Which of 14 crystals of space group R-3m has a volume per atom of 15.928 Å³ within 0.500 Å³? To answer this, candidates were calculated one after another using MACE-MPA-0 as implemented in MACE. The candidates and their known mean atomic mass are as follows.

```json
[
  {"candidate": "Sc4Al3N7", "mean atomic mass (u)": 26},
  {"candidate": "YIn3N4", "mean atomic mass (u)": 61},
  {"candidate": "CdSnAs2", "mean atomic mass (u)": 95},
  {"candidate": "AgPd", "mean atomic mass (u)": 107},
  {"candidate": "TaMo", "mean atomic mass (u)": 138},
  {"candidate": "YGa3N4", "mean atomic mass (u)": 44},
  {"candidate": "CoCuS2", "mean atomic mass (u)": 47},
  {"candidate": "Li2Co3SbO8", "mean atomic mass (u)": 31},
  {"candidate": "Cr4MoN5", "mean atomic mass (u)": 37},
  {"candidate": "Mn2PI", "mean atomic mass (u)": 67},
  {"candidate": "ZnSnO2", "mean atomic mass (u)": 54},
  {"candidate": "Mg4CdO5", "mean atomic mass (u)": 29},
  {"candidate": "Ge3Sn3As8", "mean atomic mass (u)": 84},
  {"candidate": "Zr2Ta3C5", "mean atomic mass (u)": 79}
]
```

The choice of the next candidate draws on earlier results for crystals of space group R-3m, in which a higher mean atomic mass was mostly accompanied by a larger volume per atom.

We began with CdSnAs2, obtaining a volume per atom of 23.220 Å³. As the result exceeds the target, we turned to CoCuS2, whose mean atomic mass is lower (47 u). The calculated value is 16.012 Å³. Its value matches the target of 15.928 Å³ within the tolerance, so this is the crystal being looked for.